Among 10 crystals that contain oxygen, we look for a shear modulus of 50 GPa, within 4 GPa. One candidate at a time, LDA calculations in SIESTA give the shear modulus.

The following table gives the formation energy of the candidates, taken from earlier calculations.

| candidate | formation energy (eV/atom) |
|---|---|
| Zn3CdO4 (P-43m) | −1.58 |
| Ba2NaBrO6 (Fm-3m) | −1.90 |
| WO3 (ReO3 type) | −2.52 |
| CdSnO3 (R32) | −1.79 |
| SiSn6O8 (F-43m) | −1.84 |
| CsRb2TaO8 (I-42m) | −1.88 |
| LiTaO2 (P6_3/mmc) | −2.85 |
| CdSn5O6 (Cm) | −1.53 |
| MgBe3O4 (Pm) | −2.94 |
| WO3 (P6/mmm) | −2.51 |

The choice of candidates follows earlier results for crystals that contain oxygen, in which those with a higher formation energy mostly show a lower shear modulus.

First comes CdSn5O6, with a result of 23 GPa. The value falls short, and CdSnO3 (formation energy −1.79 eV/atom, which is lower) comes next, giving 51 GPa. That makes this crystal the one we want, and we stop here.